At which strain along the line at right angles to a shortest lattice vector under uniaxial stress does the mean nearest-neighbour distance of Zr2TiS6 (single layer) come to 2.478 Å? The tolerance is 0.001 Å. Runs are done with PBEsol in ABINIT 10.8.3. The available settings are -2.4, -1.2, 0, +1.2 and +2.4 %. No others can be run.

The first run is at 0 %. It gives 2.471 Å.

The result is too low. From physics, stretching a crystal usually moves its atoms apart. That points to +2.4 % as the next setting. +2.4 % gives 2.482 Å.

A straight line through the last two runs reaches the target at about +1.5 %. The nearest available setting is +1.2 %. It gives 2.478 Å.

This is close enough. The search is complete after three runs.